The question here is at which pressure the volume per atom of TiTaVGe3 (Imm2) reaches 16.23 Å³, within 0.08 Å³. We answer it with optB88-vdW calculations in CP2K 2026.2. Runs can be done at 0, 5, 10 and 15 GPa, but not at any setting in between or beyond.

A first calculation at 0 GPa yields 17.39 Å³. So far the value is too high. Since pressure lowers the volume per atom, the next setting to try is 5 GPa, which gives 16.76 Å³. A linear estimate from the last two runs points to about 9.2 GPa. We use 10 GPa, the nearest setting we can run, and obtain 16.23 Å³. This result is close enough, so no further runs are needed.

The runs discussed so far are summarised below in the order they were done.

```
pressure (GPa)	volume per atom (Å³)
0	17.39
5	16.76
10	16.23
```